### Finding a crystal with a target density among crystals of two elements

The question is which of 11 crystals of two elements has a density of 3.8 g/cm³, within 0.5 g/cm³. The density was calculated for one candidate at a time, with PBEsol in VASP.

The mean atomic mass is already known for all candidates:

```
candidate  structure  mean atomic mass (u)
Ni5Pd3          P2/m                  76.6
NaMg5          P-62m                  24.1
GdP        rock salt                  94.1
Si5Sn            R32                  43.2
InW        CsCl type                 149.3
AgW        CsCl type                 145.9
Al6Si           C2/m                  27.1
OsSi        P6_3/mmc                 109.2
NbPt            Pmma                 144.0
RbBr       CsCl type                  82.7
MgF2          P3_121                  20.8
```

Among crystals of two elements, a higher mean atomic mass has generally gone together with a higher density in earlier results. The selection here is guided accordingly.

Starting with Ni5Pd3, the result is 10.5 g/cm³.

The value is too high. Moving to a lower mean atomic mass, the next candidate was MgF2, with 20.8 u, and it gave 1.6 g/cm³.

A linear estimate from the last two points places the target near a mean atomic mass of 34.6 u. The closest remaining candidate is Al6Si, at 27.1 u, which yielded 2.8 g/cm³.

Since the result is below the target, I chose a crystal with a higher mean atomic mass, namely Si5Sn (43.2 u), which gave 4.1 g/cm³.

That matches the target of 3.8 g/cm³, so this crystal is the one looked for.